The mean nearest-neighbour distance of Cu2HgGeS4 (I-42m) is to reach 2.315 Å within 0.001 Å. The biaxial strain in the (001) plane needed is found by calculations with r2SCAN in the unnamed code. Calculations can be run at 0, +0.75, +1.5 and +2.25 % and at no other settings.

The first run, at +0.75 %, gives 2.308 Å. It is known that stretching a crystal usually moves its atoms apart. With the value too low, this favours +1.5 %, which gives 2.311 Å.

The last two runs, joined by a straight line, put the target near +2.50 %. At +2.25 %, the closest setting available: 2.315 Å. The search is complete after three runs, as this result lies within tolerance.